There are 11 candidates, all of them crystals that contain phosphorus. We want one with a Debye temperature of 419 K, accurate to 8 K. The calculations use PET-OMat-S, run in UPET. Earlier calculations give the volume per atom of each candidate. The table below lists these values.

```
candidate           volume per atom (Å³)
Na3P (P6_3/mmc)                   23.640
Co2Cu2AsP (P4mm)                  12.296
Al2Ga2InP5 (I-4m2)                21.904
Ga5Sb2P3 (R3m)                    24.387
GaB3P4 (P-43m)                    13.848
In2CdSnAsP3 (Cm)                  27.113
GaInP2 (P-4m2)                    23.560
CdPbAsP (Cc)                      29.485
Ta2Nb2WP5 (R-3m)                  16.207
In4SbAs2P (R3m)                   30.496
AlGa5As5P (Pm)                    23.252
```

Earlier results for crystals that contain phosphorus show a trend. Those with a larger volume per atom mostly have a lower Debye temperature. We use this to guide the choice.

We start with In2CdSnAsP3. The calculation gives 274 K. We are below the target. We therefore move to a smaller volume per atom. The candidate AlGa5As5P has 23.252 Å³ and gives 340 K. Too low. Next comes Al2Ga2InP5, with a smaller volume per atom of 21.904 Å³. It yields 417 K. The result agrees with the target 419 K within the tolerance. The search ends with this crystal after three runs.